### Searching crystals that contain silicon for a target minimum direct gap

This search asks which of 12 crystals that contain silicon has a minimum direct gap of 3.57 eV, within 0.10 eV. We calculate the minimum direct gap with PBEsol in GPAW, one candidate at a time.

The following table lists the mean nearest-neighbour distance for each candidate, taken from earlier calculations.

```
candidate   structure  mean nearest-neighbour distance (Å)
Si3PbO8          Immm                                1.820
Si7Ge              Pm                                2.355
Si3Ge            Cmcm                                2.363
Si6GeC5            R3                                1.941
Si2Ge3SnN8       Imm2                                1.917
TiSiC2          P-4m2                                1.939
SiGe             Pmma                                2.388
Si7Ge           I-42m                                2.360
SiCO4            Imm2                                1.434
HfTi2SiO8        C2/m                                1.870
ZrHfSi2O8        P422                                1.764
Si3SnO8          Fmm2                                1.643
```

Earlier results for crystals that contain silicon show that those with a larger mean nearest-neighbour distance mostly have a smaller minimum direct gap. This guides the choice among the candidates.

We start with Si7Ge (I-42m), whose minimum direct gap comes out as 0.55 eV. To raise the value, the next candidate is ZrHfSi2O8, with a smaller mean nearest-neighbour distance of 1.764 Å. It gives 3.57 eV. This crystal meets the target, and the search ends.